Which of 15 single layers has an electron affinity of 1.689 eV, within 0.100 eV? We calculate the electron affinity one candidate at a time with PBEsol+D3(BJ) in VASP 6.6.1. Structural relaxation was done separately, with PBE+D3(BJ).

The table below lists the band gap for every candidate, taken from earlier calculations.

| candidate | band gap (eV) |
|---|---|
| As | 0.26 |
| BiI3 | 2.51 |
| GeAsSe | 1.87 |
| GeP | 1.58 |
| InSe | 1.61 |
| Bi3SbTe3Se3 | 0.47 |
| Bi2Te3 | 1.00 |
| P | 0.70 |
| H3OF | 7.20 |
| As4Se3S3 | 0.81 |
| SnS2 | 1.50 |
| AlOF | 5.72 |
| GaSe | 1.97 |
| BiSbTe3 | 0.76 |
| SnSeS | 0.87 |

Earlier results for single layers show that those with a larger band gap mostly have a smaller electron affinity, which guides our choice among them.

Starting with As4Se3S3, we obtain an electron affinity of 4.484 eV. To bring the value down, the search moves to a larger band gap and takes H3OF (7.20 eV), which gives 1.644 eV. This is the crystal we were after, which completes the search.